For TaCuS3 (Pnma), we need the biaxial strain in the (001) plane at which its mean nearest-neighbour distance comes to 2.2715 Å within 0.0005 Å. We find it with PBEsol runs in VASP. Runs can only be done at -2, -1, 0, +1 and +2 %.

Starting at 0 %, the calculation yields 2.2652 Å. So far the result is too low. Given that stretching a crystal usually moves its atoms apart, +1 % is the natural next step, and it gives 2.2700 Å.

Not far enough yet. The next run, at +2 %, yields 2.2727 Å. No setting reaches the target. +1 % and +2 % are neighbours, and 2.2715 Å lies between their results, yet neither falls within the tolerance. The closest is +2 %, with 2.2727 Å, and a straight line between the two results meets the target at about +1.6 %.